Which of 11 point defects in crystals that contain tantalum has a change in volume per atom of 7.1 %, within 0.1 %? I calculate the change in volume per atom with EAM in LAMMPS, one candidate at a time.

The distance to the site's neighbours of each candidate is known from earlier calculations and is listed below.

| candidate | crystal structure | defect | mean distance to neighbours (Å) |
|---|---|---|---|
| TaMo4 | I4/m | Zr-doped, cell of 25 atoms | 2.7792 |
| TiTaAl6 | P4/mmm | Pb-doped, cell of 32 atoms | 3.1150 |
| Ta | bcc | 6.25% Zr | 2.9125 |
| TaAlCo2 | Heusler | W-doped, cell of 32 atoms | 2.6089 |
| TaW | Cmmm | 6.25% Fe | 2.7407 |
| TaMo | Cmmm | 25% Fe | 2.7540 |
| Ta3WMo3 | R3m | Ti-doped, −2.25% biaxial strain in the (0001) plane, cell of 28 atoms | 2.9435 |
| TaPd3 | I4/mmm | Au-doped, cell of 36 atoms | 2.8342 |
| Ta2Co | I4/mcm | 25% Fe, −1% biaxial strain in the (001) plane | 2.5941 |
| TaAl5CuW | P4/mmm | Ag-doped, cell of 32 atoms | 2.9123 |
| Ta2Ni | I4/mcm | 25% Co | 2.5965 |

The choice follows what earlier results show for point defects in crystals that contain tantalum, namely that the change in volume per atom tends to rise with the distance to the site's neighbours.

I start with TaW with 6.25% Fe, which gives -0.8 %. That is too low, so I take a crystal with a larger distance to the site's neighbours next: Pb-doped TiTaAl6, whose distance to the site's neighbours is 3.1150 Å. It gives 7.1 %. This is the crystal I was looking for, so the search ends here.